The question here is at which biaxial strain in the (0001) plane the band gap of GaInTeSe (R3m) reaches 0.21 eV, to within 0.03 eV. We answer it with PBE+D3(BJ) calculations in GPAW. The calculations can only be run at the following settings: -2.4, -1.2, 0 and +1.2 %.

The first run, at 0 %, gives 0.39 eV.

We are above the target. To learn which way to go, we need a second run, and at +1.2 % it gives 0.21 eV. The value is within the tolerance, which completes the search after two runs.